Search over pressure for a prescribed band gap of Mg3PbS4 (R3m)

The pressure is varied until the band gap of Mg3PbS4 (R3m) equals 1.51 eV to within 0.01 eV. Each run is a calculation with PBE in VASP 6.6.1. Calculations are available only at the following settings: 0, 1, 2, 3 and 4 GPa.

Starting at 2 GPa, the value obtained is 1.54 eV. This is too high. Since a single run does not show in which direction to move, a second run is made at 1 GPa, giving 1.56 eV.

Reversing the direction of the search, the next run is made at 3 GPa. It gives 1.51 eV. This value agrees with the target of 1.51 eV within the tolerance, so no further run is required.